Using GFN1-xTB in tblite 0.8.0, we searched for the strain along the line at right angles to a shortest lattice vector under uniaxial stress at which the band gap of W2Mo2Se3S5 (single layer) came to 1.599 eV, within 0.010 eV. We were able to run the calculations at 0, +1.2, +2.4 and +3.6 % and at no other settings.

I started at 0 %, which gave 1.700 eV. The value from the first run was too high, and that run had been made at one end of the range of settings. This left only settings on one side, and of these +1.2 % was run next, giving 1.599 eV. Since this lay within the tolerance, no further runs were needed, and two runs had been made in total.